**Finding the right biaxial strain in the (0001) plane for a chosen strain normal to the plane in Al3Ga2As2P3 (R3m)**

At which biaxial strain in the (0001) plane does the strain normal to the plane of Al3Ga2As2P3 (R3m) reach 0.911 %, within 0.080 %? Calculations with GFN1-xTB in tblite can answer this. Runs were possible at a fixed set of settings only. These were -1.5, -0.75, +0.75 and +1.5 %.

At −0.75 %, the calculation gives 0.430 %.

The current value is too low. Here the physics helps, since a crystal that is stretched in a plane usually gets thinner across it. The next setting is therefore −1.5 %. It gives 0.861 %. This is close enough to the target of 0.911 %. The search stops after two runs.